Goal: a volume per atom of 15.710 Å³ (within 0.200 Å³) for AlNi (CsCl type), to be reached by adjusting the share of Ni replaced by Ag. All runs used r2SCAN in VASP. Settings available for the runs: 0, 25, 50, 87.5 and 100 %. Nothing in between could be run.

A first calculation at 0 % gave 11.707 Å³. The first run had used a setting at one end of the range, and its result was too low. Only settings on one side were left, so 25 % came next. It gave 12.784 Å³. Fitting a straight line to the last two runs gave about 93 %. The closest setting on hand, 87.5 %, was run next and gave 15.604 Å³. That met the target within the tolerance. The search was closed after three runs.